The question was at which share of Mg replaced by Zn the Young's modulus of MgO (rock salt) comes to 289.70 GPa, within 6.00 GPa. We answered it with r2SCAN calculations in the unnamed code. The accessible settings are restricted to 0, 25, 50, 75 and 100 %.

The initial run at 50 % resulted in 259.33 GPa. Since one run alone gives no direction and the value was too low, a second run followed at 100 %. It yielded 198.41 GPa. A linear estimate from the last two runs places the target near 25 %. We used the nearest available setting, 25 %, and obtained 289.44 GPa. This meets the tolerance. In total, the search required three runs.